A search over films that contain tellurium for a target ionisation energy

The search runs over 8 films that contain tellurium. The target ionisation energy is 4.394 eV, within 0.060 eV. One candidate at a time gets an r2SCAN+D4 calculation in VASP 6.6.1. Before these calculations, the crystal structures had been relaxed. The method for that was PBEsol. From earlier calculations, we already know the band gap of each candidate. Here they are.

```
candidate,crystal structure,film,band gap (eV)
MgZnTe2(11-20),R3m,8.8 Å,2.670
SrTe(110),rock salt,18.7 Å,1.772
LiTeH(110),Pmc2_1,11.2 Å,2.621
BiSb3Te4Se2(010),Cm,4.2 Å,1.538
HgTe(10-10),wurtzite,8.0 Å,0.926
Ag2Te(010),P2_1/c,4.4 Å,0.502
CdTe(11-20),wurtzite,9.2 Å,2.168
TeO2(101),P4_32_12,8.1 Å,2.659
```

Here is a rule of thumb for films that contain tellurium. When the band gap is larger, the ionisation energy is mostly higher, too. Earlier results support this, and we use it to choose.

The first candidate is BiSb3Te4Se2(010). Its ionisation energy comes out at 4.988 eV. That is too high. So we want a crystal whose band gap is smaller. We take HgTe(10-10), with a band gap of 0.926 eV. It gives 5.038 eV. The rule of thumb fails for HgTe(10-10). Its result is further from the target. The band gap is only part of the picture. Since the value exceeds the target, the next candidate is Ag2Te(010), whose band gap is smaller at 0.502 eV. Its result is 4.355 eV. This is close enough to 4.394 eV. So this crystal is the one we wanted.